Our target is a minimum direct gap of 0.55 eV, within 0.10 eV, among 16 crystals that contain nitrogen. Candidates are calculated one at a time with rSCAN in VASP 6.6.1. Before the calculations reported here, each structure was relaxed with PBE.

We start from the mean atomic mass, known in advance for all candidates:

| candidate | structure | mean atomic mass (u) |
|---|---|---|
| Sr2NF | R-3m | 52 |
| GaN | wurtzite | 42 |
| BeSiN2 | I-42d | 16 |
| Al2Ga3InN6 | P3m1 | 38 |
| ScIn5N6 | Cm | 59 |
| Al3PN2 | Cmc2_1 | 23 |
| Si2GeN4 | P2_1/m | 26 |
| HfGe5N8 | Pm | 47 |
| ScGaN2 | P3m1 | 36 |
| Si5GeN8 | R-3m | 23 |
| Sc3Al2InN6 | P4mm | 32 |
| HfSiGe3SnN8 | Pm | 47 |
| La2ZrS2N2 | P-6m2 | 66 |
| ScBN2 | R3m | 21 |
| GaInN2 | P3m1 | 53 |
| Hf3N2O3 | Cmcm | 76 |

We are guided by earlier results for crystals that contain nitrogen, in which a higher mean atomic mass mostly came with a smaller minimum direct gap.

The search starts with BeSiN2, which gives 4.18 eV. The value lies above the target, so we move to La2ZrS2N2, whose higher mean atomic mass of 66 u should help. It gives 0.64 eV. This is close enough to 0.55 eV to satisfy the tolerance, and we take this crystal as the result.